This section identifies a crystal among 12 crystals that contain nitrogen whose minimum direct gap equals 2.23 eV within 0.08 eV. Each candidate is calculated in turn with LDA in SIESTA. A preceding relaxation with PBE+D3(BJ) provides the crystal structures used here. The table below lists the mean atomic mass, which we know in advance for all candidates.

| candidate | mean atomic mass (u) |
|---|---|
| AlIn3N4 (Imm2) | 53.4 |
| ScB5N6 (P-62m) | 15.3 |
| Ga3AlN4 (Imm2) | 36.5 |
| AlBN2 (P-6m2) | 16.5 |
| Zr2TiSnN4Cl4 (Fmm2) | 45.6 |
| ScAl2BN4 (Amm2) | 20.7 |
| AlB7N8 (Cm) | 13.4 |
| InAlN2 (P-6m2) | 42.5 |
| Al2InBN4 (Amm2) | 29.5 |
| B4AsN3 (Pmm2) | 20.0 |
| Al2GaBN4 (Amm2) | 23.8 |
| ScB3N4 (Imm2) | 16.7 |

The choice of candidates follows a trend seen in earlier results for crystals that contain nitrogen. In these, a higher mean atomic mass usually comes with a smaller minimum direct gap. For ScB3N4, the first candidate, the calculation gives 0.95 eV. To bring the value up, we move to ScB5N6, which has a lower mean atomic mass (15.3 u). Its result is 2.40 eV. A higher mean atomic mass should lower the result, so we calculate AlBN2, with 16.5 u, and find 2.27 eV. The crystal thus meets the target of 2.23 eV, and no further candidate is needed.